This page follows a search among 9 vanadium-doped crystals that contain oxygen for a change in volume per atom of -1.8 %, within 0.2 %. Each candidate gets its own PBEsol calculation in VASP. We start from the distance to the site's neighbours of each candidate, which earlier calculations provide. These values appear in the table below.

```
candidate  crystal structure                     defect  mean distance to neighbours (Å)
Zr3HfO8                 Pmm2  V-doped, cell of 24 atoms                             1.85
WMoO6                   P4/n  V-doped, cell of 32 atoms                             1.83
Sc2ZnSnO6                 R3  V-doped, cell of 40 atoms                             1.95
Ni3TeO6                   R3  V-doped, cell of 40 atoms                             1.93
Ti3NbO8                 Cmmm  V-doped, cell of 24 atoms                             1.99
SiGeO4                C222_1  V-doped, cell of 24 atoms                             1.78
Li2ZrMoO6                 R3  V-doped, cell of 40 atoms                             1.90
Al2SiO5                  P-1  V-doped, cell of 32 atoms                             1.78
KAlGeO4                 P31c  V-doped, cell of 42 atoms                             1.78
```

Among vanadium-doped crystals that contain oxygen, a larger distance to the site's neighbours mostly goes with a smaller change in volume per atom, according to earlier results. This guides which candidate we try.

Our first calculation, for V-doped Zr3HfO8, yields -0.6 %.

This is too high, so we move to a crystal with a larger distance to the site's neighbours: V-doped Li2ZrMoO6, with 1.90 Å. It gives -1.5 %.

A straight line through the last two results puts the target at a distance to the site's neighbours of about 1.92 Å. Of the crystals left, V-doped Ni3TeO6 comes nearest, with 1.93 Å. It gives -2.5 %.

After three runs, no remaining candidate has a distance to the site's neighbours between 1.90 Å and 1.93 Å, which is where the results and the search rule put the wanted crystal. The closest result comes from V-doped Li2ZrMoO6, with -1.5 %.